Using PBE in VASP, we seek the share of In replaced by Ga for which the formation energy of AlIn3O6 (R3) comes to -1.9479 eV/atom, allowing a tolerance of 0.0100 eV/atom. Only the settings 0, 33.3, 66.7 and 100 % were available for the calculations, and any answer must be drawn from them.

A first calculation at 0 % gives -1.8792 eV/atom. With the first run at a limit of the range and its value too high, the search could move in one direction only. It turned next to 66.7 %, and the result was -2.0168 eV/atom.

Following a linear estimate of about 33 % from the last two runs, we take the closest available setting, 33.3 %, which gives -1.9446 eV/atom. The result falls within the tolerance, which ends the search after three runs.